### MgS (rock salt): band gap as controlled by pressure

The question addressed here is what pressure gives MgS (rock salt) a band gap of 2.729 eV, to within 0.010 eV. Each step is a calculation with LDA, carried out in GPAW. The available settings are limited to 0, 3, 6, 9 and 12 GPa.

The first run, at 0 GPa, gives 2.657 eV. An undershoot at the very first run, which used the outermost setting, leaves a single direction open. Moving one step in that direction, to 6 GPa, gives 2.782 eV. Drawing a straight line through the last two results puts the target near 3.5 GPa. At 3 GPa, the nearest setting available, the value is 2.724 eV. This is within the tolerance of the target, so the search ends here.